Which of 10 sheets that contain iron has a density of states near the Fermi level of 0.52 states/eV per atom, within 0.01 states/eV per atom? I calculated the density of states near the Fermi level with rev-vdW-DF2 in VASP, one candidate at a time.

The following table shows, for every candidate, the mean nearest-neighbour distance known from earlier calculations.

```json
[
  {"candidate": "Fe2AsCl", "form": "2 layers", "mean nearest-neighbour distance (Å)": 2.4255},
  {"candidate": "MnFeCl4", "form": "2 layers", "mean nearest-neighbour distance (Å)": 2.4791},
  {"candidate": "FeS", "form": "single layer", "mean nearest-neighbour distance (Å)": 2.1658},
  {"candidate": "FeCoPBr", "form": "single layer", "mean nearest-neighbour distance (Å)": 2.2008},
  {"candidate": "FeBr2", "form": "parallel, Br over a deeper Br", "mean nearest-neighbour distance (Å)": 2.6021},
  {"candidate": "NbFeSe2O2", "form": "2 layers", "mean nearest-neighbour distance (Å)": 2.1362},
  {"candidate": "Fe2SeS", "form": "single layer", "mean nearest-neighbour distance (Å)": 2.1930},
  {"candidate": "MnFeTe2", "form": "single layer", "mean nearest-neighbour distance (Å)": 2.5666},
  {"candidate": "Fe2NiSe3", "form": "single layer", "mean nearest-neighbour distance (Å)": 2.2878},
  {"candidate": "Fe2TeSe", "form": "4 layers", "mean nearest-neighbour distance (Å)": 2.4311}
]
```

For sheets that contain iron, earlier results indicate that a larger mean nearest-neighbour distance mostly goes with a higher density of states near the Fermi level, and I chose the candidates with this in mind.

The first candidate is Fe2TeSe, and its density of states near the Fermi level comes out as 0.74 states/eV per atom. That is too high, so I turned next to a crystal with a smaller mean nearest-neighbour distance: FeS, whose mean nearest-neighbour distance is 2.1658 Å. It gives 0.51 states/eV per atom. This crystal meets the target of 0.52 states/eV per atom, and I ended the search here.